The question was at which biaxial strain in the (100) plane the in-plane stress of Al5GaSb2As4 (P1) reaches -0.4 GPa, within 0.1 GPa. We answered it with CHGNet 0.3.0 calculations in the chgnet package. Calculations could be set up at -2, -1, +1 and +2 % and at no other settings.

The first run, at -2 %, gave -0.7 GPa.

Because more stretching needs more tensile stress and the last result was too low, the next setting followed directly: -1 %. Its run gave -0.4 GPa. With that, the target was met and the search was closed.